Finding a target band gap among crystals of four elements

Candidates come from a set of 16 crystals of four elements, and PBE+D3(BJ) calculations in CP2K give the band gap of each in turn until one reaches 3.23 eV, within 0.20 eV. A relaxation with PBEsol precedes these calculations and supplies the crystal structures.

The table below lists the known mean atomic mass for every candidate.

| candidate | structure | mean atomic mass (u) |
|---|---|---|
| Al2GaSb2As | Imm2 | 74 |
| Al3InB2N6 | P1 | 25 |
| InCuPCl | I2_12_12_1 | 61 |
| Zn2CdHgTe4 | I-4 | 119 |
| AlGaB2N4 | Cm | 22 |
| Mg2Zn2Te3S | Pm | 74 |
| Mg3CdH2F6 | C2/m | 25 |
| Al2GaInN4 | Cm | 37 |
| AlIn2SbAs2 | P3m1 | 88 |
| AlGaIn2As4 | P3m1 | 78 |
| In5SbAs3P | R3m | 95 |
| AlB4AsP4 | Imm2 | 27 |
| BaSrBiCl | P4/mmm | 117 |
| K2TlAgF6 | Fm-3m | 50 |
| K3NaS2O8 | P-3m1 | 24 |
| AlGa4SbAs4 | Cm | 73 |

Earlier results for crystals of four elements show that those with a higher mean atomic mass mostly have a smaller band gap. This guides the choice of the next candidate. The search begins with AlGaIn2As4. Its band gap comes out at 0.00 eV. To bring the result up toward the target, we choose a lower mean atomic mass: K3NaS2O8 with 24 u, giving 5.59 eV. A linear estimate from the last two results points to a mean atomic mass near 47 u. The closest remaining candidate is K2TlAgF6, at 50 u, and it yields 0.18 eV. We next calculate Al2GaInN4, whose mean atomic mass of 37 u lies nearest to the estimate of about 35 u from a straight line through the last two results. It gives 1.79 eV. The result lies below the target. We move to a lower mean atomic mass and take Al3InB2N6 (25 u), which yields 3.26 eV. With this result, the crystal matches the target, and the search finishes.